### Finding the biaxial strain in its plane that gives BiSbTeSe2 (single layer) a set electron affinity

The task: find the biaxial strain in its plane that gives BiSbTeSe2 (single layer) an electron affinity of 4.971 eV, within 0.020 eV. We calculate with PBE in VASP. We can run the calculation only at 0, +1, +2 and +3 %.

The search starts at 0 %, with a result of 4.840 eV. With the first run placed at the extreme end of the range and its result too low, the search could only move in one direction. +1 % was therefore tried next, giving 4.959 eV. The search ends here. +1 % gives 4.959 eV, which meets the target of 4.971 eV.